# Crystals that contain cobalt: screening for a target formation energy

Our aim is a crystal with a formation energy of −0.1922 eV/atom, within 0.0300 eV/atom, among 10 crystals that contain cobalt. We calculate candidates one after the other with PBE in GPAW 26.7.0.

For each candidate, the mean nearest-neighbour distance is already known from earlier calculations:

```
candidate     structure  mean nearest-neighbour distance (Å)
CoPd               R-3m                               2.6513
ZnFeCo2          P4/mmm                               2.4591
AlCo3              Immm                               2.4582
ZnCo2S4          spinel                               2.2800
CoPd3        Cu3Au type                               2.7334
MnCoNiPt           Pmmm                               2.6077
AlCo2Mo         Heusler                               2.5524
Co2AgSn         Heusler                               2.6721
GaCo2Sn          P4/mmm                               2.5929
Ti3Co3SiGe2       P-62m                               2.4503
```

The choice follows a trend from earlier results for crystals that contain cobalt: where the mean nearest-neighbour distance is larger, the formation energy is mostly higher.

For Ti3Co3SiGe2, the first candidate, we get −0.6676 eV/atom. We are below the target and move to a larger mean nearest-neighbour distance: Co2AgSn, at 2.6721 Å, yields 0.2347 eV/atom. A linear estimate from the last two results suggests a mean nearest-neighbour distance of roughly 2.5672 Å. The closest remaining candidate is AlCo2Mo, with 2.5524 Å, whose calculation yielded −0.2045 eV/atom. This crystal meets the criterion, and the search closes.